We calculate the formation energy of 11 crystals of space group R-3m one after the other with rev-vdW-DF2 in CP2K, until a value lies within 0.05 eV/atom of -1.38 eV/atom.

The following table gives the known mean atomic mass of every candidate.

| candidate | mean atomic mass (u) |
|---|---|
| GaAlN2 | 31.2 |
| K4ZnAs2 | 53.1 |
| NaInCl4 | 46.6 |
| Sr2N | 63.1 |
| Ca2N | 31.4 |
| Bi8Se9 | 140.2 |
| GeSb2Te4 | 118.1 |
| Sn2SeS | 87.1 |
| Ti4NbN5 | 35.4 |
| GaPbTe | 134.8 |
| Ba2N | 96.2 |

Among crystals of space group R-3m, a higher mean atomic mass has mostly gone with a higher formation energy in earlier results, and the search uses this as a guide.

1. We start with Ba2N: -0.58 eV/atom.
2. Above target, so the search moves to Ti4NbN5, with a lower mean atomic mass (35.4 u), and obtains -1.83 eV/atom.
3. A straight line through the last two results puts the target at a mean atomic mass of about 57.3 u. Of the remaining crystals, K4ZnAs2 comes nearest (53.1 u) and gives -0.46 eV/atom.
4. Linear estimate from the last two results: a mean atomic mass of about 41.2 u. Nearest remaining candidate: NaInCl4 (46.6 u). Result: -1.36 eV/atom.

With this result the crystal in question is found, after four runs.